Density of SiSn3O8 (C2/m) as a function of biaxial strain in the (001) plane

Calculations with r2SCAN in VASP are used to find the biaxial strain in the (001) plane at which the density of SiSn3O8 (C2/m) comes to 6.510 g/cm³, allowing a deviation of 0.006 g/cm³. Only the settings -1, -0.5, 0, +0.5 and +1 % are accessible to calculation.

The first run, at 0 %, gives 6.482 g/cm³. At this stage the result is too low. It is known that stretching a crystal usually lowers its density, and the search therefore moves to -0.5 %, where the value is 6.510 g/cm³. The deviation from the target is within the tolerance, and the search ends here.